Search among aluminium vacancies in crystals that contain copper for a chosen defect formation energy

Which of 10 aluminium vacancies in crystals that contain copper has a defect formation energy of 1.18 eV, within 0.10 eV? The defect formation energy is calculated for one candidate at a time with r2SCAN in the unnamed code. For each candidate, the maximum shift of a host atom is known from earlier calculations. The values follow.

```
candidate,crystal structure,defect,max. shift of a host atom (Å)
TaAlCu2,P4/mmm,"Al vacancy, cell of 31 atoms",0.076
Al4CoCu2Ir,Cmm2,"Al vacancy (site 3 of 3), cell of 31 atoms",0.094
MgAl2Cu,Cmcm,"Al vacancy, cell of 31 atoms",0.168
Al4CuPt3,R3,"Al vacancy (next to 2 Cu and 5 Pt), cell of 31 atoms",0.166
Al2CuAg,Pmmm,"Al vacancy, cell of 31 atoms",0.233
Al6CoNiCu2,P3m1,"Al vacancy (next to 6 Al, 4 Cu and 1 Ni), cell of 29 atoms",0.102
Al2Cu,Cmcm,"Al vacancy (next to 8 Al and 4 Cu), cell of 35 atoms",0.167
AlGaCu2Se4,I-4,"Al vacancy, cell of 39 atoms",0.122
TaAlCu,Amm2,"Al vacancy (next to 2 Al, 4 Cu and 6 Ta), cell of 35 atoms",0.151
AlCu,C2/m,"Al vacancy (next to 6 Al and 6 Cu), cell of 29 atoms",0.125
```

Within aluminium vacancies in crystals that contain copper, the defect formation energy is mostly lower where the maximum shift of a host atom is larger. Earlier results show this trend. It guides which candidate comes next.

Starting with the Al vacancy in Al4CoCu2Ir gives 2.94 eV. Too high. The Al vacancy in MgAl2Cu is chosen next for its larger maximum shift of a host atom of 0.168 Å. The result is 1.76 eV. A linear estimate from the last two results gives a maximum shift of a host atom of about 0.204 Å. The closest remaining candidate is the Al vacancy in Al2CuAg, at 0.233 Å. The result is 0.09 eV. This search ends with no crystal found. It used three runs. The wanted maximum shift of a host atom is expected between 0.168 Å and 0.233 Å, based on the results and the search rule. The candidates not yet computed all fall outside that range. The best result is 1.76 eV, obtained for the Al vacancy in MgAl2Cu.